This search goes through 14 crystals that contain lead to find one whose band gap is 1.029 eV, within 0.100 eV. Candidates are run one at a time with r2SCAN+rVV10 in VASP. The geometries used here come from an earlier relaxation with PBEsol.

To guide the choice, here is the mean atomic mass of every candidate, known before the search.

| candidate | structure | mean atomic mass (u) |
|---|---|---|
| Ba3ZrPb2O9 | P-3m1 | 71 |
| Pb3Se2S | I4/mmm | 135 |
| Mg2Pb3SeS4 | Imm2 | 88 |
| Zr2HfSi2PbO12 | C2 | 45 |
| Ba3Nb4Pb3S16 | C2/m | 74 |
| PbSO3 | P2_1/m | 57 |
| Pb4TeSe2S | Cm | 143 |
| Au4SiPbSb4 | Amm2 | 151 |
| ZrPbSeO2 | P4/mmm | 82 |
| Cd5PbSe4S2 | Cm | 96 |
| HfTiPb2O6 | P4mm | 74 |
| BaSn3Pb2O9 | P4/mmm | 70 |
| BaMg2Pb2 | P4/nmm | 120 |
| BaTiSnPbO6 | I-4 | 61 |

The search is guided by a trend seen in earlier results for crystals that contain lead. Those with a higher mean atomic mass mostly have a smaller band gap.

1. For the first candidate, HfTiPb2O6, the calculation gives 2.831 eV.
2. Since the value is too high, we pick Pb3Se2S, whose mean atomic mass is higher at 135 u. The calculation gives 0.471 eV.
3. From a straight line through the last two points, the target should lie near a mean atomic mass of 121 u. Among the remaining candidates, BaMg2Pb2 (120 u) is closest, and it yields 0.000 eV.
4. The result for BaMg2Pb2 moved away from the target, against the rule of thumb, so the mean atomic mass is not all that counts. The search goes on. Since the value is too low, we pick Mg2Pb3SeS4, whose mean atomic mass is lower at 88 u. The calculation gives 0.979 eV.

Since this matches 1.029 eV within the tolerance, the search ends with this crystal.